## Selecting among crystals of space group Cm that contain phosphorus by density

We look for a crystal with a density of 5.12 g/cm³, within 0.08 g/cm³, among 11 crystals of space group Cm that contain phosphorus. Candidates are calculated one at a time with PBE, using VASP. The known mean atomic mass of all candidates is listed below.

| candidate | mean atomic mass (u) |
|---|---|
| Al3Ga2SbP4 | 47 |
| Al4Ga4As5PN2 | 51 |
| Ga6SbAsP4 | 62 |
| Al2B2PN3 | 19 |
| Al2GaAsP2 | 43 |
| In8AsP7 | 76 |
| WMo4As3P2 | 85 |
| Al4B4P7N | 24 |
| In3SbAsP | 95 |
| Ga5InSb3As2P | 84 |
| Al8As5P3 | 43 |

Among crystals of space group Cm that contain phosphorus, a higher mean atomic mass has mostly gone together with a higher density in earlier results, and the search uses this to choose the next candidate. First, Al2B2PN3 is calculated, giving 3.10 g/cm³. This is too low, so the next candidate has a higher mean atomic mass: Al3Ga2SbP4, whose mean atomic mass is 47 u. It gives 3.44 g/cm³. Since the value is too low, the next choice is In8AsP7, with a higher mean atomic mass of 76 u. The result is 4.68 g/cm³. A straight line through the last two results puts the target at a mean atomic mass of about 86 u. Of the candidates left, WMo4As3P2 comes nearest, at 85 u, and it gives 9.06 g/cm³. A linear estimate from the last two results places the target near a mean atomic mass of 77 u. The closest remaining candidate is Ga5InSb3As2P (84 u), which gives 5.13 g/cm³. The result lies within the tolerance, which makes this the crystal the search set out to find.